The task is to find the biaxial strain in the (001) plane at which the strain normal to the plane of MgZn2Be2O5 (Cm) reaches 3.20 %, within 0.40 %. CHGNet 0.3.0 calculations in the chgnet package provide the answer. The setup permits calculations at -3, -1.5, +1.5 and +3 % and at no other settings.

The search begins at +3 %, which gives -4.73 %. The current result is too low, and a crystal that is stretched in a plane usually gets thinner across it. The search therefore tries -1.5 % next and obtains 2.24 %.

The direction is right and the step too small. A run further on, at -3 %, yields 4.39 %. No setting meets the tolerance. The target of 3.20 % lies between the results for the neighbouring settings -3 % and -1.5 %, but neither result comes close enough. The nearer one is -1.5 %, with 2.24 %, and a straight line between the two results reaches the target at about -2.2 %.